# Which of the crystals that contain titanium has the wanted elastic constant C11

The target is an elastic constant C11 of 207.20 GPa, within 10.00 GPa, among 12 crystals that contain titanium. Each candidate's elastic constant C11 is calculated in turn with LDA in VASP. Previous calculations provide the volume per atom for all candidates, as follows:

```
candidate,structure,volume per atom (Å³)
TiAs,rock salt,16.4
TiAlNi2,Heusler,12.0
TiAsCl,P3m1,19.5
TiSiC2,P-4m2,11.4
Sr2HfTiO6,P4mm,12.5
TiB2,P6/mmm,8.2
TiBiO3,cubic perovskite,11.8
TiMo2,CdI2 type,15.0
TiInCu2,Heusler,14.2
Ba2TiNbS6,P-3m1,21.7
TiRu,CsCl type,13.8
NaTi2BiO6,P4mm,11.7
```

Earlier results for crystals that contain titanium show that those with a larger volume per atom mostly have a lower elastic constant C11. I used this to choose the candidates. I started with Ba2TiNbS6. Its elastic constant C11 comes out as 103.22 GPa. That is too low, so the next candidate has a smaller volume per atom: TiAsCl, at 19.5 Å³. It gives 114.42 GPa. Below the target. TiAs has a smaller volume per atom, 16.4 Å³, and gives 329.22 GPa. The search is finished without a match. Going by the results so far and the rule that guided the search, the volume per atom of the wanted crystal should lie between 16.4 Å³ and 19.5 Å³, and none of the untried candidates lies in that range. The closest result was that of TiAsCl, at 114.42 GPa. This took three runs in total.